We looked for a crystal among 14 crystals that contain copper whose volume per atom is 15.75 Å³, within 0.50 Å³, calculating one candidate at a time using PBE in Quantum ESPRESSO 7.5. The mean atomic mass of every candidate is already known and is listed below.

| candidate | structure | mean atomic mass (u) |
|---|---|---|
| CoCu2Pt | P2/m | 95 |
| CuO | rock salt | 40 |
| CuMo2 | fluorite | 85 |
| Co2NiCu | R-3m | 60 |
| AlCuAg2 | P3m1 | 77 |
| Ti2AlCu | P4/mmm | 47 |
| RbKCu2F6 | Fm-3m | 37 |
| CoCu2Ag | Cmmm | 73 |
| La2CuRuSb4 | P-4m2 | 116 |
| AlCu | WC type | 45 |
| CuAgSn | I4/mmm | 97 |
| Ti2GaCu | P4/mmm | 57 |
| In2CuSn | P4/mmm | 103 |
| Li3CuO3 | P4_2/mnm | 19 |

Earlier data on crystals that contain copper point the way here. Those with a higher mean atomic mass mostly show a larger volume per atom.

Starting with La2CuRuSb4, the calculated volume per atom is 25.51 Å³.

That is too high, so a crystal with a lower mean atomic mass comes next: Ti2GaCu, with a mean atomic mass of 57 u. It gives 15.03 Å³.

Drawing a straight line through the two most recent results gives a mean atomic mass of roughly 61 u. Among those left, Co2NiCu (60 u) is nearest, and its result is 11.14 Å³.

Contrary to the rule of thumb, Co2NiCu took the value further from the target. The mean atomic mass is evidently not the only factor, so the search carries on. Since the value is too low, the next candidate should have a higher mean atomic mass. That is CuMo2, at 85 u, and it yields 16.24 Å³.

The search is finished: this is the crystal that was sought, found after four runs.